Among 11 crystals of four elements, one with an effective electron mass of 0.196 mₑ (tolerance 0.040 mₑ) is sought. The effective electron mass is calculated candidate by candidate using PBEsol in VASP. For reference, the table below lists the band gap of every candidate from previous calculations.

```
candidate,band gap (eV)
Nb2SnPb3O9 (Cm),1.2
Al5InSb2As4 (C222),0.9
Li12WMoN8 (P-4m2),2.9
ScAl2In3N6 (P31m),1.3
Mg4SbNCl2 (I-4m2),0.5
Mg4ZnSnO6 (P-3m1),0.6
AlGa4BP6 (Cm),0.5
Al2In2Sb3As (Fmm2),0.4
Al2In2SbAs3 (Pmm2),0.4
HfSi2Ge3N8 (C2),1.8
Cs2LiGaH6 (P-3m1),1.5
```

The choice is guided by earlier results for crystals of four elements: in these, the effective electron mass is mostly larger where the band gap is larger.

First, Cs2LiGaH6 is calculated: 0.399 mₑ. The result exceeds the target, so a crystal with a smaller band gap is needed. ScAl2In3N6, with 1.3 eV, gives 0.192 mₑ. This is the crystal that matches 0.196 mₑ, so the search finishes here.